# Finding the biaxial strain in the (001) plane at which Ba3Al2Si2 (Immm) reaches a set density

Sought is the biaxial strain in the (001) plane that brings the density of Ba3Al2Si2 (Immm) to 4.100 g/cm³, to within 0.005 g/cm³, as calculated with PBEsol in GPAW. Runs can be done only at -1, -0.5, 0, +0.5 and +1 %.

At 0 %, the first run gives 4.072 g/cm³. The value so far is too low. Since stretching a crystal usually lowers its density, the next setting is −0.5 %, which gives 4.099 g/cm³. The search therefore ends here, after two runs, with a result close enough to 4.100 g/cm³.